This search looks for a crystal with a work function of 4.35 eV, within 0.07 eV, among 9 films with (100) faces. The work function is calculated with PBEsol in GPAW, one candidate at a time.

The following table lists the mean nearest-neighbour distance of each candidate. These values come from earlier calculations.

```
candidate      crystal structure                   film  mean nearest-neighbour distance (Å)
PtGe2(100)                  Pnnm                 11.6 Å                                2.456
WSiGe(100)                P4/nmm                  9.8 Å                                2.578
AlCuAg2(100)               I-4m2                  3.8 Å                                2.626
Hf3Si2(100)               P4/mbm                  7.0 Å                                2.598
Lu2InPd2(100)             P4/mbm                  3.8 Å                                2.700
ZrGe(100)                   Pnma                  3.5 Å                                2.648
VO2(100)                P4_2/mnm                  4.5 Å                                1.791
Mn3BP2(100)                    –  8 Å, B at the surface                                2.150
Pt2SiGe(100)              Pmn2_1                  7.3 Å                                2.408
```

Among films with (100) faces, a larger mean nearest-neighbour distance mostly goes with a smaller work function. The search uses this to choose the next candidate.

Candidate one is Pt2SiGe(100). It yields 4.90 eV.

This result is too high. The next candidate therefore has a larger mean nearest-neighbour distance. It is AlCuAg2(100), with a mean nearest-neighbour distance of 2.626 Å. Its result is 4.43 eV.

Fitting a straight line to the last two results gives a mean nearest-neighbour distance of about 2.663 Å. Of the candidates left, ZrGe(100) is closest, with 2.648 Å. It yields 3.25 eV.

The interval for the wanted mean nearest-neighbour distance is now bounded by 2.626 Å and 2.648 Å. This interval follows from the results so far and the search rule. No untried candidate lies inside it, so the search ends here. In total, three runs were made. The nearest value came from AlCuAg2(100), at 4.43 eV.